The biaxial strain in the (0001) plane is sought at which Hf3N2 (R-3m) has a mean nearest-neighbour distance of 2.253 Å, to within 0.002 Å. The mean nearest-neighbour distance is calculated with r2SCAN using VASP. Calculations are available only at the following settings: -2, -1, 0, +1 and +2 %.

Run 1 is made at -2 % and gives 2.243 Å.

It is known that stretching a crystal usually moves its atoms apart. As the value was too low, the search moved to -1 %, and the result was 2.252 Å.

This lies within the tolerance of the target value, and the search ends here.